## Setting the mean nearest-neighbour distance of Al2CoNi (P4/mmm) through the biaxial strain in the (001) plane

The task is set for Al2CoNi (P4/mmm). At which biaxial strain in the (001) plane does its mean nearest-neighbour distance come to 2.4897 Å, within 0.0009 Å? Calculations with PET-OMat-S in UPET are used to answer this. Only the settings 0, +1, +2 and +3 % are available for runs.

The starting point is 0 %. There, 2.4806 Å is found. +2 % is chosen next. The reason is that the current value is too low and stretching a crystal usually moves its atoms apart. The run at +2 % gives 2.4896 Å. With this, the tolerance is met after two runs. No further runs are made.